Searching crystals of four elements for a chosen mean nearest-neighbour distance

Task: among 14 crystals of four elements, find one whose mean nearest-neighbour distance is 2.06 Å, within 0.04 Å. The mean nearest-neighbour distance comes from PBE calculations in VASP 6.6.1, done one at a time. The candidates and their known mean atomic masses are as follows.

```
candidate,structure,mean atomic mass (u)
ZrWBC,R3m,74.47
Ca2ScRuO6,R-3,32.22
Hg6Te4SeS,C222,152.08
Cd4Ag3AuSb4,P-43m,121.44
ZnHgTeS,P4/mmm,106.41
Hf2SiSnO8,Imm2,52.65
KNaTa2O6,P4/mmm,52.00
Co4Ni4Si3Ge,Pm,52.28
AlIn3Sb3As,Pmm2,101.46
Ti2Al2Cu3Ag,Pm,56.03
LuZnAlC2,P-4m2,58.27
Li2ZnCdP2,P-4m2,42.27
Li2ZrWO6,R3,38.49
In3SbTe5Se,Cm,118.32
```

For crystals of four elements, earlier results show that the mean nearest-neighbour distance is mostly larger where the mean atomic mass is higher. This helps in choosing which candidate to try.

1. The first candidate is Hg6Te4SeS. Its mean nearest-neighbour distance comes out as 2.77 Å.
2. That is too high, so the next candidate has a lower mean atomic mass: ZrWBC, with 74.47 u. It gives 2.25 Å.
3. Joining the last two results by a straight line suggests a mean atomic mass of about 46.11 u. Li2ZnCdP2, at 42.27 u, is the nearest remaining candidate and gives 2.55 Å.
4. The value for Li2ZnCdP2 moved the wrong way. The rule of thumb based on the mean atomic mass is only a guide, and the search continues. Since the value is too high, Ca2ScRuO6 is chosen next for its lower mean atomic mass, 32.22 u. It gives 2.05 Å.

This crystal meets the target, which ends the search after four runs.